The question is which share of Hg replaced by Cd brings the lattice parameter a of HgSe (zinc blende) to 6.239 Å, within 0.003 Å. It is answered by PET-OMat-S calculations carried out with UPET. Runs are available at 0, 25, 50, 75 and 100 % and at no intermediate or further settings.

The run at 75 % is the first and gives 6.224 Å. Too low a value was obtained. With only one run the direction is unknown, so a second one is done at 100 %. It gives 6.208 Å. A straight line through the last two runs reaches the target at about 52 %. The nearest available setting is 50 %, which gives 6.240 Å. Since this is close enough to 6.239 Å, the search is complete.